## Search over pressure for a chosen volume per atom of Y2GaInS6 (P-6m2)

The target is a volume per atom of 22.38 Å³ for Y2GaInS6 (P-6m2), with a tolerance of 0.08 Å³. The setting varied is the pressure. Each run uses PBEsol in GPAW. Calculations are available only at 0, 1.5, 3, 4.5 and 6 GPa.

A first calculation at 0 GPa yields 23.25 Å³. A result that is too high calls for a change of setting. The change is chosen because pressure lowers the volume per atom. 3 GPa is taken next. It yields 22.43 Å³. This value is close enough to the target. The search is complete.